**Which of the films that contain lead has the wanted density of states near the Fermi level**

Problem: find a crystal among 15 films that contain lead with a density of states near the Fermi level of 0.499 states/eV per atom, within 0.050 states/eV per atom. Method: calculate the density of states near the Fermi level with PBEsol in SIESTA 5.4.2, candidate by candidate. The mean nearest-neighbour distance of the candidates, from earlier calculations, is as follows.

| candidate | crystal structure | film | mean nearest-neighbour distance (Å) |
|---|---|---|---|
| YSc3Pb2(10-10) | – | 9 Å, Y at the surface | 3.0114 |
| Sc3HfPb2(10-10) | – | 9 Å, Hf at the surface | 2.9222 |
| Li4MgAg2Pb(110) | – | 9 Å, Mg at the surface | 2.7621 |
| Zn3Pb2(10-10) | – | 11 Å, Pb at the surface | 2.5860 |
| PdPb2(101) | I4/mcm | 6.7 Å | 2.8220 |
| Sc2Pb(10-10) | – | 9 Å, Sc at the surface | 2.9907 |
| AuSn2Pb2(100) | Aea2 | 10.4 Å | 2.8457 |
| Li4Ag2PbSb(110) | – | 9 Å, Sb at the surface | 2.7594 |
| InPb(010) | C2/m | 6.9 Å | 3.2440 |
| Hf5Sn6Pb4(0001) | – | 13 Å, Pb at the surface | 2.9508 |
| GePb2C(11-20) | R3m | 8.2 Å | 2.3146 |
| Li2AgPb(110) | – | 9 Å, Pb at the surface | 2.7797 |
| NaLi4Ag2Pb(110) | – | 9 Å, Na at the surface | 2.7470 |
| RhPb(10-10) | P6/mmm | 11.4 Å | 2.7568 |
| Sn4Pb(100) | I-4m2 | 7.0 Å | 2.9645 |

For films that contain lead, earlier results show that mean nearest-neighbour distance and density of states near the Fermi level mostly rise together: a larger mean nearest-neighbour distance usually means a higher density of states near the Fermi level. The choice follows from this.

For the first candidate, Li4Ag2PbSb(110), the calculation gives 0.284 states/eV per atom.

Too low. A larger mean nearest-neighbour distance should help, so the next candidate is AuSn2Pb2(100), with a mean nearest-neighbour distance of 2.8457 Å. It gives 0.471 states/eV per atom.

No further crystals need to be checked, since this one is within the tolerance of the target.